**Which pressure brings the lattice parameter c of Ti2MoN3 (P-3m1) to a set value?**

You vary the pressure for Ti2MoN3 (P-3m1) until its lattice parameter c comes to 7.460 Å within 0.020 Å. The calculations run in MACE with MACE-MPA-0. Only the settings 0, 5, 10 and 20 GPa are available for runs.

Run one uses 0 GPa and returns 7.506 Å. So far the result is too high. We know that pressure usually shortens the lattice parameters. This tells us which side to search, and the next run uses 5 GPa, which gives 7.423 Å. The target of 7.460 Å lies between the results for 0 GPa and 5 GPa, which are neighbours among the available settings. Neither result falls within the tolerance, so the search ends without a match. The closest is 5 GPa with 7.423 Å, and linear interpolation puts the target at about 2.8 GPa.